Here is the search for a longitudinal speed of sound of 6.32 km/s, within 0.10 km/s, among 8 crystals with the zinc-blende structure. Each candidate was calculated in turn with SevenNet-l3i5+D3(BJ) in SevenNet. For guidance I had the mean atomic mass of all candidates already, as in this table.

| candidate | mean atomic mass (u) |
|---|---|
| SiC | 20.05 |
| AlAs | 50.95 |
| GaAs | 72.32 |
| InAs | 94.87 |
| GaN | 41.87 |
| ZnO | 40.69 |
| InN | 64.41 |
| BAs | 42.87 |

Earlier results for crystals with the zinc-blende structure show that those with a higher mean atomic mass mostly have a lower longitudinal speed of sound, so I used that to guide the choice. The first candidate was InN, and its longitudinal speed of sound came out as 5.30 km/s. The value was below the target. Going to a lower mean atomic mass meant AlAs, at 50.95 u, which gave 5.51 km/s. Since the result was too low, I moved to a crystal with a lower mean atomic mass, BAs (42.87 u), and got 6.30 km/s. That puts it within the tolerance, so I stopped the search with this crystal.